Calculations with GLLB-SC in GPAW are used to find the strain along [1-100] under uniaxial stress at which the minimum direct gap of B (R-3m) equals 2.60 eV to within 0.01 eV. Prior to the calculations reported here, each structure was relaxed with r2SCAN. Only the settings -0.75, 0, +0.75 and +1.5 % were available for the runs.

With +0.75 % as the first setting, the result is 2.53 eV. This is too low, and a single run does not show which way to go, so a second run is made at 0 %. It gives 2.47 eV.

A straight line through the last two runs reaches the target at about +1.63 %. The nearest available setting is +1.5 %, and it gives 2.60 eV. Here the tolerance is met, and the search stops after three runs in total.